Here is how I searched 12 crystals of space group P4/mmm that contain bismuth for a density of states near the Fermi level of 0.32 states/eV per atom, within 0.01 states/eV per atom. The runs used PBEsol in CP2K, one candidate at a time. From earlier calculations, the candidates have the following volumes per atom.

```
candidate  volume per atom (Å³)
InBiN2                     15.2
Ba2TaBiO6                  16.0
NbPb2BiO6                  15.5
LiBi                       23.9
GaBiN2                     14.0
AuBi                       23.5
Sr2NbBiO6                  15.4
Pb2BiAsO6                  14.8
BiSb                       32.8
VPb2BiO6                   14.5
NaBi                       28.7
La2AlBiO6                  14.3
```

For crystals of space group P4/mmm that contain bismuth, earlier results show a clear trend. A larger volume per atom usually means a higher density of states near the Fermi level. So I picked candidates with that in mind. I started with Ba2TaBiO6, which gave 0.09 states/eV per atom. The value was too low, so the next candidate needed a larger volume per atom. NaBi has 28.7 Å³. Its result was 0.36 states/eV per atom. The result was above the target. So I went to a smaller volume per atom and chose LiBi (23.9 Å³). That gave 0.32 states/eV per atom. That matches 0.32 states/eV per atom within the tolerance. This is the one. It took three runs.